## Finding a target ionisation energy within single layers

The question is which of 10 single layers reaches an ionisation energy of 5.6 eV, within 0.1 eV. I compute the candidates one by one with PBE in CP2K.

Earlier calculations provide the band gap for each candidate, as follows.

```
candidate     band gap (eV)
GeSn2S6                 1.2
BiClO                   2.5
CaCdBr4                 3.3
SiSe2                   0.5
LaBiSe2O                1.0
ZnAl2Se4                1.0
SrCa3Cd4Br16            3.3
Sn3Se2S2O2              1.5
Cu2WS4                  1.7
Hf3Se2S4                1.1
```

My choice was guided by earlier results for single layers. In these, a larger band gap mostly comes with a higher ionisation energy. For SrCa3Cd4Br16, the first candidate, I get 7.4 eV. Since the value is above the target, I choose Sn3Se2S2O2, whose band gap is smaller at 1.5 eV. Its result is 6.6 eV. Too high, so next comes SiSe2 with a smaller band gap of 0.5 eV, giving 5.7 eV. This crystal meets the target of 5.6 eV, which ends the search.